Dependence of the band gap of Hf2SeS3 (P3m1) on the pressure and search for a target value

Runs at different values of the pressure were performed with PBE+D3(BJ) in GPAW 26.7.0 in order to bring the band gap of Hf2SeS3 (P3m1) to 0.272 eV, within 0.020 eV. The set of settings for which runs are possible is limited to 0, 2, 4 and 8 GPa.

A first run at 0 GPa gives 0.484 eV. A value that was too high was obtained at the extreme setting used first, so that only one side of the range was left to be searched. The calculation with 4 GPa gave 0.259 eV. This is within the tolerance of the target, 0.272 eV, and the search was ended after two runs.